### Mg3BN3 (P4/mmm): adjusting biaxial strain in the (001) plane to reach a required density

Problem: determine the biaxial strain in the (001) plane that gives Mg3BN3 (P4/mmm) a density of 2.855 g/cm³ ± 0.007 g/cm³. Method: r2SCAN, as run in VASP 6.6.1. The setting can take only the values -3, -2, -1 and 0 %, and each run uses one of these.

We begin at 0 %, which yields 2.810 g/cm³. The current value is too low, and stretching a crystal usually lowers its density. Accordingly, -2 % is chosen next. It gives 2.905 g/cm³. A straight line through the last two points puts the target near -0.9 %. We run at -1 %, the nearest available setting, and obtain 2.857 g/cm³. Since this value is within the tolerance, no further run is needed. In total, the search took three runs.